Let's find the strain along [100] under uniaxial stress at which the volume per atom of W2Mo2Te5S3 (Pm) hits 21.773 Å³, within 0.020 Å³. We use GPAW with PBE+D3(BJ) for each run. The settings we can run are -1.5, -0.75, 0, +0.75 and +1.5 %, and those are the only ones available to us.

First we try 0 %. The result is 21.863 Å³.

The result is too high. It helps to recall that stretching a crystal usually gives it more volume. Following that, we try -0.75 %, which gives 21.764 Å³.

This is close enough to 21.773 Å³, and we can stop after two runs.

Interpolating between the runs, the value of exactly 21.773 Å³ would sit at about -0.682 %.